Among 10 films that contain selenium, one with a surface energy of 0.345 J/m², within 0.020 J/m², is sought. The surface energy is obtained with PET-OMat-S in UPET, one candidate per run. Earlier calculations provide the mean nearest-neighbour distance of all candidates. They are collected in the table below.

```
candidate          crystal structure    film  mean nearest-neighbour distance (Å)
Al2GaInTe3Se(010)               Immm  11.7 Å                               2.8045
MnSe2(001)                      Pa-3   8.7 Å                               2.3969
Mg5Se2S3(11-20)                  R3m   6.2 Å                               2.4347
Pb5Se4S(110)                  I4/mmm   6.1 Å                               2.7994
Co2SbAsSe2(001)                 P2_1  17.4 Å                               2.3900
Sn2TeSe(11-20)                  R-3m   4.3 Å                               2.8331
TlCuSe2(110)                   I-42d   6.2 Å                               2.4395
Pb3SeS2(110)                  I4/mmm   9.0 Å                               2.9362
SnPb2Te2Se(10-10)              P-3m1  15.7 Å                               3.0145
ZnCdSeS(11-20)                   R3m   4.0 Å                               2.4051
```

The candidates are films that contain selenium. For such films that contain selenium, earlier results link a larger mean nearest-neighbour distance with a lower surface energy in most cases. The choice relies on this link.

For the first candidate, Pb5Se4S(110), the surface energy comes out as 0.098 J/m². To bring the value up, Mg5Se2S3(11-20) is calculated next, with a smaller mean nearest-neighbour distance of 2.4347 Å. It yields 0.507 J/m². Since the value is above the target, a crystal with a larger mean nearest-neighbour distance is chosen next. This is TlCuSe2(110) (2.4395 Å), which gives 0.288 J/m². The search ends without a match. Judging from the results so far and the rule guiding the search, the wanted crystal should have a mean nearest-neighbour distance between 2.4347 Å and 2.4395 Å, but none of the remaining candidates falls in that range. The closest result was that of TlCuSe2(110), at 0.288 J/m².